The search covers 13 crystals that contain silicon. Target: a band gap of 0.9 eV, within 0.2 eV. Each run is one PBE calculation in ABINIT 10.8.3 for one candidate. Geometry: relaxed with PBEsol before the calculations shown here. Each candidate has a known mean atomic mass, as follows:

\begin{tabular}{lrr}
\hline
candidate & structure & mean atomic mass (u) \\
\hline
Si7SnC8 & P3m1 & 25.7 \\
SiSn & P6\_3/mmc & 73.4 \\
SiO2 & Ima2 & 20.0 \\
ZnSiO3 & Pnma & 28.3 \\
Zr2TaWSi4 & Pmmm & 82.4 \\
SiGe & zinc blende & 50.4 \\
TiPtSi & Pnma & 90.3 \\
Si6GeSn & Pm & 45.0 \\
TaSi4C5 & R3m & 35.3 \\
NiPtSi & P6\_3/mmc & 94.0 \\
TaVSi2 & Immm & 72.0 \\
Pd6Si2Ge & P-6 & 85.3 \\
Zr2SiGeO8 & I-4 & 34.3 \\
\hline
\end{tabular}

We use a trend from earlier results. In crystals that contain silicon, the band gap is mostly smaller when the mean atomic mass is higher.

First candidate: SiSn. Result: 0.3 eV.

Too low. We move to a lower mean atomic mass and pick TaVSi2, whose mean atomic mass is 72.0 u. This gives 0.0 eV.

The result for TaVSi2 moved away from the target. This goes against the rule of thumb. So mean atomic mass is not all that counts. The search goes on. Since the result is too low, we choose a crystal with a lower mean atomic mass. This is SiGe, at 50.4 u. Its result is 0.6 eV.

From a straight line through the two most recent points, a mean atomic mass of about 39.6 u is expected to meet the target. Among those left, TaSi4C5 (35.3 u) is nearest, and its result is 0.0 eV.

For TaSi4C5, the value moved the wrong way. The mean atomic mass alone does not decide the result. We continue. Since the result is too low, we choose a crystal with a lower mean atomic mass. This is Si7SnC8, at 25.7 u. Its result is 0.9 eV.

So this is the crystal we were looking for.